Search for a target minimum direct gap in a set of crystals that contain nitrogen

Among 11 crystals that contain nitrogen, a crystal with a minimum direct gap of 3.942 eV, within 0.100 eV, is sought. The candidates are calculated individually with HSE06 in VASP. The crystal structures had been relaxed beforehand with PBE+D3(BJ).

Known values of mean atomic mass for the candidates are listed in the following table.

```
candidate           mean atomic mass (u)
Al2GaN3 (P-3m1)                    27.62
MoGeN2F4 (Amm2)                    34.07
AlB6N7 (Fmm2)                      13.56
AlB3N4 (P-6m2)                     14.43
AlBAsN (P-6m2)                     31.68
ScAl2N3 (P-3m1)                    23.49
Ti2BrN2Cl (Pmm2)                   39.85
SiGeN2 (P3m1)                      32.18
AlB7N8 (P-6m2)                     13.42
TiPbN2 (P3m1)                      70.77
HfTiN2Cl2 (P2_1/m)                 54.21
```

Among crystals that contain nitrogen, a higher mean atomic mass has in earlier results mostly gone together with a smaller minimum direct gap. The search makes use of this tendency.

1. The first result, for TiPbN2, is 1.085 eV.
2. Since the value falls short of the target, the next candidate has a lower mean atomic mass. This is SiGeN2 (32.18 u), which yields 2.128 eV.
3. The last value being too low, AlB7N8 follows, with a lower mean atomic mass of 13.42 u. It returns 4.623 eV.
4. From the last two results, a straight line indicates a mean atomic mass of roughly 18.54 u. AlB3N4, whose mean atomic mass of 14.43 u is nearest among those left, gives 3.849 eV.

This is the crystal that was sought, and the search ends here.